Take HfNiSn (half-Heusler). We change its share of Sn replaced by Ge until the transverse speed of sound is 2.904 km/s, within 0.007 km/s. The calculations are PBEsol, done in VASP. Nothing between the listed points is computed. The available settings are 0, 25, 50, 75 and 100 %.

We start at 25 %. The result is 2.828 km/s. This falls short. One run cannot show the direction, so we check 75 %. It gives 2.882 km/s.

Use the last two points for a linear estimate. That gives about 95 %. The available setting nearest to it is 100 %, with 2.918 km/s. The target 2.904 km/s is between two neighbouring settings, 75 % and 100 %. Each result is outside the tolerance. The closer of the two is 100 %, which gives 2.918 km/s. If we connect the two results with a straight line, it reaches the target at about 90 %.

This table puts every run from the text in one place. It keeps the order in which they ran.

| share replaced (%) | transverse speed of sound (km/s) |
|---|---|
| 25 | 2.828 |
| 75 | 2.882 |
| 100 | 2.918 |